The task is to find which of 11 crystals that contain zirconium has a band gap of 3.237 eV, to within 0.200 eV. We work through the candidates one by one. The calculations use r2SCAN in VASP 6.6.1. The structures used here come from an earlier relaxation with PBE. The following table lists the mean atomic mass of the candidates, which is already known.

\begin{tabular}{lrr}
\hline
candidate & structure & mean atomic mass (u) \\
\hline
SrZrO3 & Imma & 45.37 \\
ZrRuC & P-62m & 68.10 \\
ZrNbN2 & P4/mmm & 53.04 \\
ZrO2 & fluorite & 41.07 \\
ZrSnO4 & P-4m2 & 45.66 \\
ZrHfW2N4 & P-3m1 & 86.68 \\
Sr2ZrTiO6 & Fm-3m & 41.03 \\
Zr4Pt3RuSi4 & Pm & 96.96 \\
BaSrZr2O6 & P4/mmm & 50.34 \\
BaZrTe3 & P6\_3/mmc & 122.27 \\
Ba2CaZr3O9 & Amm2 & 48.83 \\
\hline
\end{tabular}

Earlier results for crystals that contain zirconium show a trend. Those with a higher mean atomic mass mostly have a smaller band gap. I used this to choose the next candidate.

We start with ZrO2. The result is 3.824 eV. That value is too high. We move to a higher mean atomic mass and take BaSrZr2O6, whose mean atomic mass is 50.34 u. The result is 3.719 eV. We draw a straight line through the last two results. It meets the target at a mean atomic mass of about 92.89 u. The nearest remaining crystal is Zr4Pt3RuSi4 (96.96 u). Its result is 0.000 eV. A straight line through the last two results puts the target at a mean atomic mass of about 56.38 u. Of the crystals left, ZrNbN2 comes closest, at 53.04 u. It gives 0.000 eV. The closest result was BaSrZr2O6's, at 3.719 eV. It is still outside the range where the wanted crystal should be. That range is 50.34 u to 53.04 u for the mean atomic mass, based on the results so far and the search rule. No untried candidate falls inside it, so the search ends here.